Calculations with PBE in VASP 6.6.1 are used to search 11 films with (010) faces. The target is a minimum direct gap of 1.602 eV, with a tolerance of 0.090 eV. One candidate is calculated at a time.

Earlier calculations give the mean nearest-neighbour distance for every candidate. The following table lists them.

```
candidate        crystal structure    film  mean nearest-neighbour distance (Å)
Sc3InN4(010)                P2_1/m   4.9 Å                                 2.10
AlGaIn2Sb4(010)                 Cm   6.8 Å                                 2.74
Sb2Te2Se(010)                   Cm   4.2 Å                                 2.70
Nb2O5(010)                    Pmmn   6.5 Å                                 1.87
AlGaTlP3(010)                 Imm2   8.0 Å                                 2.41
HfTiO4(010)                 P2_1/m   3.6 Å                                 1.87
YSc2In2N5(010)                Imm2   7.0 Å                                 2.28
GaIn3Sb4(010)                   Cm  11.6 Å                                 2.78
Pb5Se4S(010)                  Immm   9.3 Å                                 2.99
Ga3SbAsP(010)                   Cm   4.1 Å                                 2.40
GaAlSb2(010)                    Cm   4.4 Å                                 2.64
```

Earlier results for films with (010) faces show a pattern. Those with a larger mean nearest-neighbour distance mostly have a smaller minimum direct gap. This guides the choice of candidates. The first candidate is GaAlSb2(010). Its minimum direct gap comes out as 1.375 eV. The value is too low. A smaller mean nearest-neighbour distance is called for, so Ga3SbAsP(010) comes next (2.40 Å). The result is 1.589 eV. This crystal meets the requirement, and the search ends.